Among 13 elemental crystals, we look for one whose transverse speed of sound equals 3.51 km/s to within 0.10 km/s. The transverse speed of sound is calculated with PBEsol in the unnamed plane-wave code, one candidate after another.

Earlier calculations provide the mean nearest-neighbour distance for each of the candidates, and we collect these values in the table that follows.

<table>
<tr><th>candidate</th><th>structure</th><th>mean nearest-neighbour distance (Å)</th></tr>
<tr><td>Ge</td><td>R-3</td><td>2.481</td></tr>
<tr><td>Ru</td><td>hcp</td><td>2.632</td></tr>
<tr><td>Ta</td><td>bcc</td><td>2.841</td></tr>
<tr><td>Zr</td><td>fcc</td><td>3.157</td></tr>
<tr><td>Si</td><td>R-3</td><td>2.359</td></tr>
<tr><td>V</td><td>bcc</td><td>2.563</td></tr>
<tr><td>Fe</td><td>bcc</td><td>2.414</td></tr>
<tr><td>Be</td><td>hcp</td><td>2.202</td></tr>
<tr><td>Hf</td><td>P6/mmm</td><td>2.914</td></tr>
<tr><td>Y</td><td>P6_3/mmc</td><td>3.503</td></tr>
<tr><td>Li</td><td>hcp</td><td>3.054</td></tr>
<tr><td>Ni</td><td>hcp</td><td>2.445</td></tr>
<tr><td>Mn</td><td>fcc</td><td>2.447</td></tr>
</table>

Among elemental crystals, a larger mean nearest-neighbour distance has mostly gone together with a lower transverse speed of sound in earlier results. We use this trend to decide which candidate to try next.

The first candidate is V, and the calculation gives a transverse speed of sound of 2.38 km/s. As the last result is too low, we pick Si, whose mean nearest-neighbour distance of 2.359 Å is smaller, and find 4.80 km/s. A straight line through the last two results puts the target at a mean nearest-neighbour distance of about 2.468 Å. Of the crystals left, Ge comes nearest, with 2.481 Å, and it gives 2.73 km/s. If we draw a straight line through the last two results, the target falls at a mean nearest-neighbour distance of roughly 2.435 Å. The closest remaining candidate is Ni, at 2.445 Å, which yields 3.11 km/s. Since the value is too low, the search turns to a smaller mean nearest-neighbour distance, choosing Fe (2.414 Å). It gives 3.54 km/s. For Fe we obtain 3.54 km/s, which meets the target of 3.51 km/s, and we stop after five runs.